# Selecting one of the crystals that contain hafnium by its effective electron mass

The search covered 9 crystals that contain hafnium, and the aim was an effective electron mass of 0.52 mₑ, within 0.01 mₑ. The effective electron mass was obtained for each candidate in turn with GLLB-SC in GPAW. Before these calculations, the structures had been relaxed with a different method, r2SCAN+D3(BJ). For each candidate, the minimum direct gap was available from previous calculations, as the table shows.

```
candidate,minimum direct gap (eV)
HfSn2S6 (P-3m1),2.7
HfCl4 (P2/c),6.4
HfSn2SeS5 (Cm),2.0
ZrHfTiS6 (R3),1.9
HfS2 (CdI2 type),2.9
Hf2Se3S (Pm),1.5
HfSnS4 (P3m1),2.9
HfSeS (P2/m),1.6
HfS2 (P6_3mc),3.0
```

Among crystals that contain hafnium, a larger minimum direct gap had mostly gone with a larger effective electron mass in earlier results. The choice of candidates followed this trend. A first calculation, for ZrHfTiS6, gave an effective electron mass of 0.74 mₑ. As the value was above the target, Hf2Se3S was calculated next, having a smaller minimum direct gap, 1.5 eV. It gave 0.53 mₑ. This crystal matched the target, and the search was complete after two runs.